The runs below search 10 crystals of space group Cm that contain vanadium for one whose Young's modulus is 69.0 GPa, allowing 10.0 GPa either way. Each run covers one candidate and uses PET-OMAD-S in UPET. Previous calculations provide the formation energy of each candidate. They are summarised in the table below.

```
candidate  formation energy (eV/atom)
V2W2B3C                         −0.50
VW2Si3                          −0.31
ZrHfV4                           0.04
ZrTaV4                          −0.01
TaVSi2Ge2                       −0.35
Hf2Ti3VN6                       −1.81
VW3CN3                          −0.39
HfVSiGe                         −0.34
V2W2BC3                         −0.04
TaVWP3                          −0.82
```

Among crystals of space group Cm that contain vanadium, earlier results suggest that the Young's modulus mostly falls as the formation energy rises. The search uses this to choose the next candidate.

First, ZrHfV4 is calculated. Its Young's modulus is 17.7 GPa.

To bring the result up, the search picks a crystal with a lower formation energy: V2W2BC3 (−0.04 eV/atom). It gives 334.3 GPa.

Too high, so the next choice is ZrTaV4, whose formation energy is higher (−0.01 eV/atom). The result is 64.2 GPa.

This is the crystal that was looked for, found after three runs.